Worked exercise: finding the biaxial strain in the (001) plane that gives MgSiAs2 (I-42d) a chosen maximum zone-centre phonon frequency without LO shift

We want the biaxial strain in the (001) plane at which MgSiAs2 (I-42d) has a maximum zone-centre phonon frequency without LO shift of 394.64 cm⁻¹. A deviation of up to 0.60 cm⁻¹ is acceptable. The calculations use r2SCAN in the unnamed plane-wave code. The allowed settings are -3, -1.5, 0, +1.5 and +3 %, and no others.

Start with a run at 0 %. This gives 392.43 cm⁻¹.

The value falls short of the target. We do not yet know the direction of change, so a second run is made at −1.5 %. The result is 394.99 cm⁻¹.

The tolerance is met. The search took two runs.